# Finding the strain along [001] under uniaxial stress that gives Cd3HgSeS3 (Pm) the wanted minimum direct gap

We want the strain along [001] under uniaxial stress at which Cd3HgSeS3 (Pm) has a minimum direct gap of 0.368 eV, within 0.009 eV. The calculations for this are done with PBE in Quantum ESPRESSO. Before these calculations, the crystal structures had been relaxed with a different method, PBEsol. Only the settings -1.5, 0, +1.5 and +3 % can be used for the runs, so we have to pick from this list.

The calculation at −1.5 % comes first and gives 0.468 eV.

Here is what we know so far: the first run used the end of the range, and its value is too high. The remaining settings all lie on one side of it. Trying 0 % next, we get 0.435 eV.

The linear estimate from the last two runs is about +3.0 %. The closest setting we can use is +3 %, which gives 0.352 eV.

The target is somewhere between the results at 0 % and +3 %. A run at +1.5 %, between them, gives 0.396 eV.

No setting hits the target of 0.368 eV. It falls between the results for +1.5 % and +3 %, which sit next to each other, yet both miss by more than the tolerance. The nearest result comes from +3 %: 0.352 eV. Drawing a straight line between the two gives an estimate of about +2.5 %.

The runs described so far are gathered in the table below, from first to last.

```
strain (%)  minimum direct gap (eV)
−1.5                          0.468
0                             0.435
3                             0.352
1.5                           0.396
```